## SrSnO3 (cubic perovskite): solving for the strain along [001] under uniaxial stress that yields a given mean nearest-neighbour distance

The question here is at which strain along [001] under uniaxial stress the mean nearest-neighbour distance of SrSnO3 (cubic perovskite) reaches 2.2143 Å, within 0.0009 Å. We answer it with rev-vdW-DF2 calculations in CP2K. The set of settings that can be run is fixed to -2, -1, 0, +1 and +2 %.

To begin, we calculate at 0 %. The result is 2.2314 Å. We know that stretching a crystal usually moves its atoms apart. With the current value too high, the workflow steps to -1 % and obtains 2.2226 Å. The last two results, joined by a straight line, point to about -1.9 %. Running at the nearest available setting, -2 %, gives 2.2138 Å. That is close enough to 2.2143 Å, and the search ends after three runs.

The runs described above are collected below in the order they were made.

```
strain (%)	mean nearest-neighbour distance (Å)
0	2.2314
-1	2.2226
-2	2.2138
```